Among 10 crystals with the Heusler structure, I look for a maximum atomic spin moment of 0.800 μB within 0.100 μB. Each candidate is calculated in turn with LDA in GPAW 26.7.0. The structures used here had been relaxed beforehand with PBEsol, a different method. I start from the density of states near the Fermi level values of the candidates, known from earlier calculations and collected in the following table.

| candidate | DOS within 0.2 eV of the Fermi level (states/eV per atom) |
|---|---|
| NiAg2Ru | 0.754 |
| VNi2Sn | 1.117 |
| GaFe2Au | 0.982 |
| MnCo2Pb | 0.373 |
| Ni2MoSn | 1.343 |
| FeOs2Sn | 1.137 |
| GaFe2Co | 1.154 |
| MnAg2Sn | 0.366 |
| MnNi2Sn | 0.683 |
| CoNi2Si | 1.261 |

Since earlier results for crystals with the Heusler structure mostly pair a higher density of states near the Fermi level with a smaller maximum atomic spin moment, I use the density of states near the Fermi level to pick which candidate to try. For the first candidate, FeOs2Sn, the calculation gives 2.692 μB. Too high. A crystal with a higher density of states near the Fermi level comes next, namely Ni2MoSn at 1.343 states/eV per atom, which gives 0.347 μB. A linear estimate from the last two points gives a density of states near the Fermi level of about 1.303 states/eV per atom. I therefore calculate CoNi2Si, with 1.261 states/eV per atom the closest remaining, and get 0.947 μB. I stopped the search once no untried candidate remained with density of states near the Fermi level between 1.261 states/eV per atom and 1.343 states/eV per atom, the range implied by my results and by the search rule. In total I made three runs. The closest I came was CoNi2Si's 0.947 μB.